Which of 15 crystals that contain gallium has a transverse speed of sound of 3.596 km/s, within 0.200 km/s? Candidates are calculated one at a time with PET-OMAD-S+D3(BJ) using UPET.

For every candidate, the mean atomic mass is already available. The list follows.

```
candidate   structure  mean atomic mass (u)
Y2Al3GaN6        P3m1                 34.38
Y2ScGaN4          R3m                 43.56
Sc2Al3GaN6       Amm2                 27.05
Al6GaAs6P        Imm2                 50.87
AlGa2Sb3       C222_1                 88.62
Ga4As3P          Amm2                 66.83
AlGa3InN5          Cm                 42.10
GaInAs2        Pmn2_1                 83.60
YGaIn4N6        P-3m1                 58.50
Sc2AlGaN4          Cm                 30.33
Sc2Al3GaN6         Cm                 27.05
GaInBN3            Cm                 39.56
YSc2GaN4         Cmmm                 38.07
Ga6InN7           R3m                 45.09
AlGa3BiAs3       Amm2                 83.74
```

Among crystals that contain gallium, a higher mean atomic mass usually goes with a lower transverse speed of sound. The search uses this to pick the next candidate. The search starts with GaInAs2. The result is 2.271 km/s. The last result is too low. A lower mean atomic mass should help, so Ga4As3P (66.83 u) is calculated. It gives 2.756 km/s. From a straight line through the last two results, the mean atomic mass should be about 37.79 u. YSc2GaN4, with 38.07 u, is the nearest one left. It gives 4.651 km/s. A linear estimate from the last two results points to a mean atomic mass near 54.08 u. The closest remaining candidate is Al6GaAs6P (50.87 u). Its result is 3.094 km/s. A straight line through the last two results puts the target at a mean atomic mass of about 46.74 u. Of the crystals left, Ga6InN7 comes nearest, with 45.09 u. It gives 3.726 km/s. This crystal is the one that was searched for.